## Tuning the pressure of Tl (bcc) by volume per atom

Calculations with revPBE, done in the unnamed plane-wave code, are used to find the volume per atom at which the pressure of Tl (bcc) comes to 2.1 GPa, within a tolerance of 0.4 GPa. For reference, the available settings are 28.081, 29.104, 29.251, 30.427, 33.073, 34.395, 35.719 and 37.041 Å³, and no others.

A first run is made at 37.041 Å³. The result is -1.8 GPa. So far the result is too low, and a smaller volume means a higher pressure. The search therefore continues with 34.395 Å³, and the value becomes -0.7 GPa. The last two points define a straight line that meets the target at about 27.66 Å³. At 28.081 Å³, the closest available setting, the value is 5.4 GPa. A linear estimate based on the two most recent runs points to about 31.50 Å³. Running at the nearest setting, 30.427 Å³, gives 2.2 GPa. That is close enough to the target of 2.1 GPa, and the search stops here.